Which of 12 crystals that contain zinc has a minimum direct gap of 3.166 eV, within 0.100 eV? We answer this by calculating the minimum direct gap with PBEsol in Quantum ESPRESSO, one candidate after the other. All structures were first relaxed with PBE and then used as they were. We already have the mean atomic mass for all candidates, as listed here.

| candidate | mean atomic mass (u) |
|---|---|
| ZnCdTeSe (P3m1) | 96.1 |
| ZnCdSn2O6 (R3) | 51.1 |
| Zn5PbSe3S3 (P3m1) | 72.3 |
| ZnCd2Te3 (P6_3mc) | 112.2 |
| LaZnPO (P4/nmm) | 62.8 |
| SrMgZnN2 (P2/c) | 41.1 |
| ZnIn2O4 (spinel) | 51.3 |
| CaZn2As2 (P-3m1) | 64.1 |
| MgZn2O3 (Cm) | 33.8 |
| Mg3ZnO4 (R-3m) | 25.3 |
| Mg3ZnO4 (Pm-3m) | 25.3 |
| Zn3CdS4 (P3m1) | 54.6 |

To choose the next candidate, the workflow relies on earlier results for crystals that contain zinc: in these, a higher mean atomic mass mostly comes with a smaller minimum direct gap.

The search begins with ZnCdTeSe, whose minimum direct gap is 0.508 eV.

Since the value is too low, we pick Mg3ZnO4 (R-3m), whose mean atomic mass is lower at 25.3 u. The calculation gives 3.102 eV.

That settles it after two runs: this crystal is the one we were looking for.